Tuning the volume per atom of Pt3Te2Se3S (P3m1) through the biaxial strain in the (0001) plane

Using PBE+D3(BJ) in GPAW 26.7.0, we search for the biaxial strain in the (0001) plane at which the volume per atom of Pt3Te2Se3S (P3m1) equals 20.76 Å³ to within 0.01 Å³. Here the choice is limited: a run can be performed at 0, +0.5, +1 and +1.5 %, and at no other setting.

The first run, at +1.5 %, gives 20.90 Å³. To correct a value that is too high, we use the fact that stretching a crystal usually gives it more volume. It points to +0.5 % as the next setting, for which we find 20.76 Å³. The result therefore lies close enough to the target of 20.76 Å³, and we stop after two runs.